The strain along [110] under uniaxial stress is sought at which the transverse strain of LiLaAg2 (P4/mmm) reaches 0.73 %, within 0.07 %. This is answered by calculations with PBEsol in GPAW 26.7.0. Available settings: -1.6, -0.8, +0.8 and +1.6 %. No other settings can be run.

The search is started at +0.8 %. The result is -0.33 %.

-0.8 % is chosen next. The reason is that the current value is too low and a crystal that is stretched in one direction usually shrinks across it. The run at -0.8 % gives 0.37 %.

By a linear estimate, about -1.62 % is needed. This is rounded to -1.6 %. There, 0.72 % is obtained.

This is within the tolerance, and the search ends.